Which biaxial strain in the (001) plane gives ZrHf5N6 (P2/m) a volume per atom of 11.451 Å³, within 0.020 Å³? Runs with r2SCAN in VASP settle this. Restrict the search to -1, 0, +1 and +2 %, since these are the only settings at which runs can be carried out.

Run 1 at 0 %: 11.580 Å³.

The current result is too high. Given that stretching a crystal usually gives it more volume, −1 % is the sensible next choice, and it yields 11.445 Å³. That lies within the tolerance, and the search is complete after two runs.